Picking one of the crystals of space group I4mm by its maximum zone-centre phonon frequency without LO shift

Which of 10 crystals of space group I4mm has a maximum zone-centre phonon frequency without LO shift of 287.4 cm⁻¹, within 20.0 cm⁻¹? To find out, we calculate the maximum zone-centre phonon frequency without LO shift for one candidate after another with SevenNet-l3i5 in SevenNet. For each candidate, the mean nearest-neighbour distance is known from earlier work, and the table below summarises it.

```
candidate       mean nearest-neighbour distance (Å)
HfSnPb2O6                                      2.17
TaNb3Ge4Sb2As2                                 2.72
Al4CoNiAg2                                     2.57
Fe4Ni3                                         2.48
GaIn4As4N                                      2.53
SrSc2HfGe2                                     2.93
CrW3O12                                        1.83
CaZrCuO4                                       2.06
CaCuPbO4                                       2.07
TiTaNbN3                                       2.14
```

Among crystals of space group I4mm, a larger mean nearest-neighbour distance has mostly gone together with a lower maximum zone-centre phonon frequency without LO shift in earlier results. We use this to choose the next candidate. A first calculation for CrW3O12 gives a maximum zone-centre phonon frequency without LO shift of 1059.6 cm⁻¹. The target lies below this value. The next crystal should have a larger mean nearest-neighbour distance, and SrSc2HfGe2, at 2.93 Å, is chosen. Its result is 254.9 cm⁻¹. Below target. A candidate with a smaller mean nearest-neighbour distance is taken: TaNb3Ge4Sb2As2, mean nearest-neighbour distance = 2.72 Å, giving 299.1 cm⁻¹. This crystal therefore fulfils the search, which ends after three runs.